So here's the problem: of 10 crystals that contain magnesium, which one has a minimum direct gap of 7.771 eV, to within 0.200 eV? We'll compute the minimum direct gap one candidate at a time, with HSEsol in VASP. We took the structures as relaxed with LDA and then ran the calculations on them. The table gives the mean atomic mass for each candidate, which we have already.

\begin{tabular}{lrr}
\hline
candidate & structure & mean atomic mass (u) \\
\hline
Mg3SeS2 & P3m1 & 36.0 \\
Li6MgCl8 & Fm-3m & 23.3 \\
Mg6TeSe5 & R3 & 55.7 \\
MgH2 & rutile & 8.8 \\
MgTiO3 & P4mm & 24.0 \\
Mg2CdHg2S5 & I-4m2 & 72.2 \\
MgSnSeS & R3m & 63.5 \\
Mg2CdO3 & P-3m1 & 34.8 \\
MgHgSe2 & P-4m2 & 95.7 \\
Mg6Te2SeS3 & P3m1 & 48.0 \\
\hline
\end{tabular}

The choice is guided by earlier results for crystals that contain magnesium, in which a higher mean atomic mass mostly came with a smaller minimum direct gap.

Let's begin with MgHgSe2. Its minimum direct gap is 1.514 eV.

We're under the target, so the next candidate should have a lower mean atomic mass. Li6MgCl8 has 23.3 u, and it comes out at 7.688 eV.

That is within the tolerance, so this crystal is the one we were looking for, found after two runs.